# Identification among crystals that contain iodine of a crystal with a given longitudinal speed of sound

From a set of 10 crystals that contain iodine, a crystal with a longitudinal speed of sound of 3.5 km/s (tolerance 0.1 km/s) is sought. The calculations are carried out with PBEsol in VASP 6.6.1, for one candidate at a time.

The following table lists the mean nearest-neighbour distance of the candidates, taken from previous calculations.

| candidate | mean nearest-neighbour distance (Å) |
|---|---|
| MgScSe2I (P2/m) | 2.659 |
| KICl2 (R-3m) | 2.755 |
| Sr2IN (R-3m) | 2.833 |
| Sr2BIN2 (R-3m) | 2.086 |
| LiI (zinc blende) | 2.742 |
| MgScSe2I (I-4m2) | 2.650 |
| CsI (CsCl type) | 3.908 |
| Cs2CdPbI6 (Fm-3m) | 3.228 |
| TlGeI3 (cubic perovskite) | 3.100 |
| BaIF (P4/nmm) | 2.976 |

Previous results for crystals that contain iodine suggest that the longitudinal speed of sound is mostly lower when the mean nearest-neighbour distance is larger, and the candidates are chosen accordingly. Sr2BIN2 is taken as the starting candidate, and its longitudinal speed of sound is found to be 4.1 km/s. With the value too high, MgScSe2I (I-4m2) is chosen next for its larger mean nearest-neighbour distance of 2.650 Å. The calculation returns 3.9 km/s. The straight line defined by the last two results meets the target at a mean nearest-neighbour distance of approximately 3.778 Å. The next calculation is therefore for CsI, whose mean nearest-neighbour distance of 3.908 Å is the closest available, and it gives 2.2 km/s. Linear estimation from the two latest results points to a mean nearest-neighbour distance near 2.946 Å. The remaining candidate closest to this is BaIF (2.976 Å), for which the result is 3.2 km/s. A straight line through the last two results puts the target at a mean nearest-neighbour distance of about 2.696 Å. Among the remaining candidates, MgScSe2I (P2/m) comes nearest, with 2.659 Å, and it gives 3.3 km/s. After five runs, the search is closed without a result. The rule used to select candidates, taken together with the values already computed, places the required mean nearest-neighbour distance between 2.650 Å and 2.659 Å. No untried candidate lies in this range. Of the crystals examined, MgScSe2I (P2/m) came nearest, with 3.3 km/s.